To see at which biaxial strain in the (0001) plane Cr2Te3 (P-31c) attains a volume per atom of 24.154 Å³, within 0.040 Å³, we run a sequence of calculations with PBEsol in VASP. It is worth stating the constraint explicitly: the only settings available for runs are 0, +1, +2 and +3 %.

The first calculation is done at 0 %. It gives 23.658 Å³.

The value so far is too low. Since stretching a crystal usually gives it more volume, the next setting should lie on the side this indicates, and so we take +2 %, which gives 24.162 Å³.

With this the target of 24.154 Å³ is reached within the tolerance, and the search ends after two runs.

Interpolated between the runs, the exact value of 24.154 Å³ would lie near +1.97 %.